Finding the pressure that gives MgCO3 (R-3c) a chosen mean nearest-neighbour distance

The task is to find the pressure that brings the mean nearest-neighbour distance of MgCO3 (R-3c) to 1.4417 Å, within 0.0008 Å. Each run is a PET-MAD-S 1.6 calculation in UPET 0.3.1. Runs are available only at 0, 3, 6 and 9 GPa.

The first run, at 0 GPa, gives 1.4474 Å. At this point the value is too high. A known fact helps here: pressure usually brings the atoms closer together. It points the search toward 6 GPa. The value for 6 GPa is 1.4361 Å. Draw a straight line through the last two results. It meets the target near 3.0 GPa. We run the nearest setting, 3 GPa, and get 1.4415 Å. This falls within the tolerance. No further runs are needed.